### Setting the biaxial strain in the (0001) plane for a target volume per atom in AlCu6Ir (R-3m)

We look for the biaxial strain in the (0001) plane that gives AlCu6Ir (R-3m) a volume per atom of 11.916 Å³, within 0.020 Å³, using r2SCAN calculations in VASP. The available runs cover -3, -2, -1 and 0 % and nothing in between.

The search opens at 0 %, where the result is 12.214 Å³.

It is known that stretching a crystal usually gives it more volume. With the current value too high, the search moves to -2 % and obtains 11.922 Å³.

With the target reached within the tolerance, no further runs are needed. In total the search took two runs.